The question is at which biaxial strain in the (001) plane the strain normal to the plane of ZrRu (CsCl type) reaches 1.6 %, to within 0.1 %. We answer it by calculation with r2SCAN in the unnamed code. We should keep in mind that runs can only be made at the following settings: -2.4, -1.2, +1.2 and +2.4 %.

We begin at -1.2 % and obtain 0.8 %.

The value so far is too low. Since a crystal that is stretched in a plane usually gets thinner across it, the next setting should lie on the side this indicates, and so we take -2.4 %, which gives 1.6 %.

That lies within the tolerance of the target, so the search ends here.